PBEsol calculations in VASP 6.6.1 locate the pressure that gives ZnAg6Sn (Pmm2) a lattice parameter c of 4.9810 Å, within 0.0060 Å. The available runs cover 0, 2.5, 5 and 10 GPa and no settings in between.

The search begins at 5 GPa, which gives 4.9456 Å.
The current result is too low, and pressure usually shortens the lattice parameters. The search therefore tries 0 GPa next and obtains 5.0101 Å.
From the last two runs, a linear estimate gives about 2.3 GPa. The closest setting is 2.5 GPa, and it gives 4.9770 Å.
That meets the target of 4.9810 Å within the tolerance, and the search stops.